I searched 13 crystals that contain copper for one with a Fermi velocity of 5.8 ×10⁵ m/s, allowing 0.4 ×10⁵ m/s either way. The Fermi velocity of each candidate came from a separate LAK calculation in VASP 6.6.1. For the crystal structures, a relaxation with another method, r2SCAN, was done first. The mean atomic mass of every candidate was known beforehand. Here it is:

| candidate | structure | mean atomic mass (u) |
|---|---|---|
| AlCuO2 | P3m1 | 31 |
| ZnCu | CsCl type | 64 |
| Ni2CuSn | F-43m | 75 |
| CuRu3 | Pmm2 | 92 |
| CuPdSnBi | P3m1 | 124 |
| InCu2Sn | Cmmm | 90 |
| ZrCu | CsCl type | 77 |
| CuAgSnBi | P3m1 | 125 |
| Cu2AuSn | Heusler | 111 |
| SrCuO2 | P4/mmm | 46 |
| Sc3Cu | Cu3Au type | 50 |
| V3Cu | Cu3Au type | 54 |
| CuAu | P4/mmm | 130 |

The choice is guided by earlier results for crystals that contain copper: in those, a higher mean atomic mass mostly came with a higher Fermi velocity.

Starting with V3Cu, the calculated Fermi velocity is 2.3 ×10⁵ m/s. Since the value falls short, the next candidate is ZrCu, whose mean atomic mass of 77 u is higher. The result is 2.7 ×10⁵ m/s. That is too low, so the next candidate should have a higher mean atomic mass: CuRu3, with a mean atomic mass of 92 u. It gives 3.0 ×10⁵ m/s. The value is too low. Going to a higher mean atomic mass leads to Cu2AuSn at 111 u, which gives 12.1 ×10⁵ m/s. So the search ends here with no hit. It is worth seeing how that conclusion is reached. The results and the guiding rule together say the wanted crystal should have a mean atomic mass between 92 u and 111 u, and when I checked the candidates we had not run yet, none of them fell between those values. The closest result was CuRu3's, at 3.0 ×10⁵ m/s.